Among crystals of four elements, a crystal with the right maximum zone-centre phonon frequency without LO shift

Among 15 crystals of four elements, the search looks for one whose maximum zone-centre phonon frequency without LO shift comes to 416.26 cm⁻¹, give or take 20.00 cm⁻¹, calculating candidates one by one with PBEsol in VASP.

The table below gathers the volume per atom of each candidate, taken from earlier calculations.

```
candidate   structure  volume per atom (Å³)
Zn2GaPN4          I-4                 10.57
ZrHf2TiS8       I-42m                 19.63
CsRbGe2Br6         Pm                 35.50
Sc2AlInN4        P4mm                 10.97
Ba2ScTaO6        Pmm2                 13.82
Al3Ga2Sb4P        R3m                 27.12
YSc2Al3N6        C2/m                 10.45
NaLaTi2O6      P4/mmm                 11.56
LaSc4InN6        C2/m                 12.64
Mg2CdSeS2      Cmc2_1                 24.33
LiAlCd2Se4      I-42m                 25.53
Ba2H3NO6        P-62m                 12.88
YAl2InN4         P3m1                 13.44
Zr2TiSiO8       I-4m2                 11.57
Rb2NaRhF6       Fm-3m                 15.17
```

The choice is guided by a trend seen in earlier results for crystals of four elements: those with a larger volume per atom mostly have a lower maximum zone-centre phonon frequency without LO shift.

First in line is Zr2TiSiO8, with a calculated maximum zone-centre phonon frequency without LO shift of 947.75 cm⁻¹. Being too high, the result points towards a larger volume per atom, so Rb2NaRhF6 is tried next. Its volume per atom is 15.17 Å³, and it yields 542.75 cm⁻¹. The value lies above the target. A larger volume per atom is needed, and ZrHf2TiS8, with 19.63 Å³, gives 398.65 cm⁻¹. That falls inside the tolerance, so this is the crystal the search set out to find.